# Adjustment of pressure to reach a set lattice parameter c for Cu3SeO2 (P-6m2)

This search determined the pressure at which the lattice parameter c of Cu3SeO2 (P-6m2) equalled 15.138 Å within 0.010 Å, using PBEsol in GPAW. Only the settings 0, 2.5, 5 and 7.5 GPa were open to calculation.

The search began at 0 GPa, where the calculation gave 15.393 Å. It was known that pressure usually shortens the lattice parameters. As the value was too high, 5 GPa was chosen next, and it gave 15.218 Å. A linear estimate from the last two runs gave about 7.3 GPa, and the calculation was therefore made at 7.5 GPa, the nearest setting, yielding 15.138 Å. This met the tolerance, and the search stopped after three runs.